### A crystal with a chosen formation energy among crystals that contain phosphorus

Task: among 12 crystals that contain phosphorus, find one with a formation energy of -0.3871 eV/atom, within 0.0800 eV/atom. Method: PBE. Program: Quantum ESPRESSO. One candidate per run. Known mean atomic mass of the candidates:

| candidate | structure | mean atomic mass (u) |
|---|---|---|
| Al2Ga3As4P | Cm | 59 |
| SiP2O7 | P6_3/m | 20 |
| In4SbAsP2 | R3m | 90 |
| Al5InP3N3 | P3m1 | 32 |
| B3PN2 | Cm | 15 |
| AsP4 | I4/mmm | 40 |
| LiNiP | Pnma | 32 |
| VPO4 | I-4 | 24 |
| Ag3PO4 | C2/c | 52 |
| CrFePt2P2 | P-62m | 93 |
| Ga8SbP7 | Cm | 56 |
| Mg6AsP2Br3 | R32 | 44 |

Guide for the search: in earlier results for crystals that contain phosphorus, the formation energy is mostly higher where the mean atomic mass is higher.

1. Ag3PO4 is calculated first. The formation energy is -1.0550 eV/atom.
2. Too low. So the next candidate has a higher mean atomic mass. This is Al2Ga3As4P, at 59 u. Result: -0.4168 eV/atom.

The result is within the tolerance. This crystal is the answer. The search took two runs.